### A crystal of specified surface energy from films with (010) faces

The 14 films with (010) faces are searched for a surface energy of 1.9 J/m², within 0.1 J/m², by calculating one candidate at a time with PBE in SIESTA 5.4.2. For each candidate, the mean nearest-neighbour distance from earlier calculations is as follows.

```
candidate	crystal structure	film	mean nearest-neighbour distance (Å)
Si2GeSnC2(010)	Cm	6.9 Å	2.00
PtSi(010)	Pnma	3.6 Å	2.47
MgMnS2(010)	Cm	3.6 Å	2.41
NiPtSiGe(010)	P2_1/m	5.4 Å	2.34
Li2CuO2(010)	Immm	5.5 Å	1.94
Pt3Ge(010)	C2/m	3.9 Å	2.44
HfTi3N4(010)	C2/m	7.7 Å	2.04
TaNbAsP(010)	Imm2	6.8 Å	2.53
NbMo2(010)	Fmmm	4.5 Å	2.61
WMo(010)	Cmmm	6.7 Å	2.69
Ni2SiGe(010)	P2_1/m	3.4 Å	2.26
Sr2HfO4(010)	Pbam	15.5 Å	2.20
YNi(010)	Pnma	4.1 Å	2.50
Ta2O5(010)	Pmmn	19.5 Å	1.92
```

For films with (010) faces, earlier results link a larger mean nearest-neighbour distance mostly to a higher surface energy. The search uses this to choose candidates.

The search starts with MgMnS2(010), whose surface energy comes out as 0.5 J/m².

Too low, hence a larger mean nearest-neighbour distance. WMo(010), at 2.69 Å, gives 3.3 J/m².

A straight line through the last two points calls for a mean nearest-neighbour distance of about 2.55 Å. TaNbAsP(010), whose mean nearest-neighbour distance is 2.53 Å, comes nearest and gives 2.4 J/m².

A linear estimate from the last two results places the target near a mean nearest-neighbour distance of 2.44 Å. The closest remaining candidate is Pt3Ge(010), at 2.44 Å, giving 1.9 J/m².

The result is within the tolerance, and this crystal is the one sought.